The goal is a transverse speed of sound of 1.39 km/s, within 0.02 km/s, among 15 crystals that contain mercury. The candidates are calculated one by one with PBEsol in the unnamed plane-wave code. The table below collects the mean nearest-neighbour distance for every candidate, taken from earlier calculations.

| candidate | structure | mean nearest-neighbour distance (Å) |
|---|---|---|
| Hg6Te3Se2S | P3m1 | 2.68 |
| In2HgTe4 | I-42m | 2.82 |
| ZnCd2HgTe4 | Cm | 2.71 |
| Ga2HgSe2 | C2/m | 2.70 |
| HgS | wurtzite | 2.54 |
| Zn2HgTe3 | P6_3mc | 2.66 |
| Ga2HgTe4 | I-42m | 2.67 |
| AlAgHg2S4 | I-42m | 2.37 |
| Zn2Hg2TeSe2S | P3m1 | 2.49 |
| Cu2HgSiTe4 | I-42m | 2.58 |
| HgCdSe2 | P3m1 | 2.64 |
| GaCuHg2Se4 | I-4 | 2.46 |
| Li2HgSiTe4 | I-42m | 2.60 |
| MgZnHgTe3 | P3m1 | 2.71 |
| ZnCd3HgS5 | Cm | 2.44 |

To pick candidates, we rely on what earlier results for crystals that contain mercury show: those with a larger mean nearest-neighbour distance mostly have a lower transverse speed of sound.

The first candidate is Hg6Te3Se2S, and its transverse speed of sound comes out as 1.29 km/s.

Below target. The next choice is Li2HgSiTe4, with a smaller mean nearest-neighbour distance of 2.60 Å. Its result is 1.38 km/s.

This crystal meets the tolerance, and the search closes after two runs.